### Locating a crystal with a set ionisation energy among films with (110) faces

Objective: an ionisation energy of 5.305 eV ± 0.080 eV among 9 films with (110) faces. Method: LDA in VASP 6.6.1, one candidate per run.

The candidates and their band gaps, as obtained in earlier calculations, are listed here.

\begin{tabular}{lrrr}
\hline
candidate & crystal structure & film & band gap (eV) \\
\hline
Cd2SeS(110) & P4/mmm & 5.5 Å & 0.6 \\
Na2S(110) & antifluorite & 6.8 Å & 2.0 \\
AlP(110) & zinc blende & 3.9 Å & 2.2 \\
Ga2S3(110) & Imm2 & 13.7 Å & 2.1 \\
CaTe(110) & rock salt & 6.7 Å & 0.8 \\
Sc3AlInN5(110) & I4mm & 8.8 Å & 0.9 \\
Pb5SeS4(110) & I4/mmm & 11.8 Å & 0.9 \\
AgInTe2(110) & I-42d & 9.0 Å & 1.0 \\
ZnSe(110) & zinc blende & 7.9 Å & 1.9 \\
\hline
\end{tabular}

The choice of candidates follows a trend seen earlier for films with (110) faces. Where the band gap is larger, the ionisation energy is mostly higher as well. Ga2S3(110) is calculated first and gives 6.566 eV. The result is too high. AgInTe2(110), with a smaller band gap (1.0 eV), follows and gives 5.274 eV. That matches the target of 5.305 eV, so this crystal is the one sought. The search is complete after two runs.